Selection of crystals that contain lanthanum by density of states near the Fermi level

The objective is to find, among 15 crystals that contain lanthanum, a crystal whose density of states near the Fermi level is 1.97 states/eV per atom within 0.04 states/eV per atom. Each candidate is calculated separately with rSCAN in VASP.

Values of the volume per atom from earlier calculations are available for all candidates and are tabulated below.

```
candidate                  volume per atom (Å³)
LaO (rock salt)                          16.960
LaN2 (fluorite)                          16.454
LaNi2Si2 (I4/mmm)                        16.200
LaFeGe3 (I4mm)                           18.726
LaMg (CsCl type)                         31.321
La2VMoN4 (P-6m2)                         12.382
LaPd2As2 (I4/mmm)                        19.530
LaZn (CsCl type)                         26.329
LiLaAg2 (P4/mmm)                         23.351
LaPt5 (P6/mmm)                           18.703
LaAgO3 (cubic perovskite)                13.334
LaI2 (fluorite)                          40.116
La2InAu2Ge (P3m1)                        25.263
LaCu5 (P6/mmm)                           15.576
LaH2 (fluorite)                          15.086
```

Previous results for crystals that contain lanthanum suggest that a larger volume per atom is mostly accompanied by a higher density of states near the Fermi level. The next candidate is chosen on this basis.

For LiLaAg2, the first candidate, the calculated density of states near the Fermi level is 0.64 states/eV per atom. To raise the result, the next crystal has a larger volume per atom: LaI2, at 40.116 Å³. Its calculation gives 1.95 states/eV per atom. This is the crystal that was sought, and the search ends.